The goal is a lattice parameter c of 4.6005 Å for InBr (Cmcm), within 0.0100 Å. The setting varied is the share of Br replaced by Cl. Calculations use PBE in the unnamed code. The available settings are limited to 0, 25, 50, 75 and 100 %.

The search starts at 75 %. The result is 4.5518 Å.

The value is too low. One run is not enough to know which way to go. A second run at 50 % provides this. It gives 4.5950 Å.

This meets the tolerance. The workflow ends the search.